**Going through films with (100) faces for one with the wanted ionisation energy**

We want a crystal with an ionisation energy of 6.83 eV, within 0.10 eV, from a list of 12 films with (100) faces. Method: LDA, program: VASP, one candidate per run.

Earlier calculations give the mean nearest-neighbour distance for all candidates, collected in this table.

| candidate | crystal structure | film | mean nearest-neighbour distance (Å) |
|---|---|---|---|
| TaNbO5(100) | Pmn2_1 | 7.6 Å | 1.8682 |
| MgGeN2(100) | Pna2_1 | 8.2 Å | 1.8372 |
| GaIn2As3(100) | I-4m2 | 8.3 Å | 2.5161 |
| SiO2(100) | P4_12_12 | 4.9 Å | 1.6233 |
| AlGaO3(100) | C2/m | 5.8 Å | 1.8251 |
| Sc2GeTe2Se2(100) | Imm2 | 5.6 Å | 2.5908 |
| Al2InAs3(100) | I-4m2 | 6.1 Å | 2.4755 |
| TiSnO4(100) | I-4m2 | 3.8 Å | 1.8881 |
| Al2Ga2InP5(100) | Imm2 | 3.9 Å | 2.2957 |
| ZrHfO4(100) | Pmmn | 5.3 Å | 2.0707 |
| In3AsP2(100) | Imm2 | 8.3 Å | 2.5209 |
| Li3ICl2(100) | I4/mmm | 7.8 Å | 2.4538 |

In earlier results for films with (100) faces, those with a larger mean nearest-neighbour distance mostly showed a lower ionisation energy. So we lean on the mean nearest-neighbour distance when choosing. First candidate: In3AsP2(100), with an ionisation energy of 5.28 eV. Too low, so we chose ZrHfO4(100), with a smaller mean nearest-neighbour distance of 2.0707 Å. It gives 4.86 eV. Not what the rule of thumb predicted: ZrHfO4(100) is further off. Mean nearest-neighbour distance isn't everything here. On to the next. Since the value is too low, the next candidate should have a smaller mean nearest-neighbour distance. We choose AlGaO3(100) (1.8251 Å), which gives 7.08 eV. Drawing a straight line through the two latest points suggests a mean nearest-neighbour distance near 1.8528 Å. So next is TaNbO5(100) (1.8682 Å): 6.76 eV. So this crystal is the one the search was after. Done after four runs.